Matching a target minimum direct gap within crystals of space group C2/m

Among 10 crystals of space group C2/m, the aim is to find one whose minimum direct gap is 3.79 eV, within 0.20 eV. Each candidate is calculated in turn with PW91 using VASP 6.6.1. Structural relaxation was done beforehand with PBE, a different method from that of the calculations themselves. The mean atomic mass of each candidate is already known and is listed below:

```json
[
  {"candidate": "Cd2As2O7", "mean atomic mass (u)": 44.24},
  {"candidate": "Sc5AlN6", "mean atomic mass (u)": 27.98},
  {"candidate": "Na3HF2", "mean atomic mass (u)": 18.00},
  {"candidate": "Pb3SeS2", "mean atomic mass (u)": 127.45},
  {"candidate": "Pb5Te2Se3", "mean atomic mass (u)": 152.81},
  {"candidate": "Al2O3", "mean atomic mass (u)": 20.39},
  {"candidate": "LuScO3", "mean atomic mass (u)": 53.58},
  {"candidate": "Cd2P2O7", "mean atomic mass (u)": 36.25},
  {"candidate": "V2Cd2O7", "mean atomic mass (u)": 39.88},
  {"candidate": "Cd2Sb2O7", "mean atomic mass (u)": 52.76}
]
```

Earlier results for crystals of space group C2/m show that those with a higher mean atomic mass mostly have a smaller minimum direct gap. This guides the choice of the next candidate.

For the first candidate, Pb5Te2Se3, the result is 0.58 eV.

Too low, so LuScO3 is tried next, with a lower mean atomic mass of 53.58 u. Its result is 3.87 eV.

That matches the target of 3.79 eV, and the search stops with this crystal.